A search over strain along [100] under uniaxial stress for a chosen transverse strain of Mg5ZnS6 (C2/m)

Calculations with WC in SIESTA 5.4.2 were used to determine at which strain along [100] under uniaxial stress the transverse strain of Mg5ZnS6 (C2/m) came to 0.255 %, within 0.050 %. Runs could be performed only at -2, -1, +1 and +2 %.

The first run, at +2 %, gave -0.431 %.

The result up to this point had been too low. As a crystal that is stretched in one direction usually shrinks across it, -1 % lay on the side that should correct this, and it gave 0.231 %.

Since this fell within the tolerance, the search stopped after two runs.